Biaxial strain in the (100) plane and the mean nearest-neighbour distance of TlCu2Se2 (I4/mmm)

The aim is to find the biaxial strain in the (100) plane for which TlCu2Se2 (I4/mmm) has a mean nearest-neighbour distance of 2.646 Å, to within 0.001 Å. Calculations with PET-MAD-S 1.6, carried out in UPET, serve this purpose. Calculations can be performed only at the following settings: -2.4, -1.2, 0, +1.2 and +2.4 %.

The starting point is −1.2 %, which gives 2.632 Å. The result so far is too low. The relation that stretching a crystal usually moves its atoms apart determines the side on which the search continues, and the calculation at 0 % yields 2.646 Å. The target is thereby reached within the tolerance, and the search closes after two runs.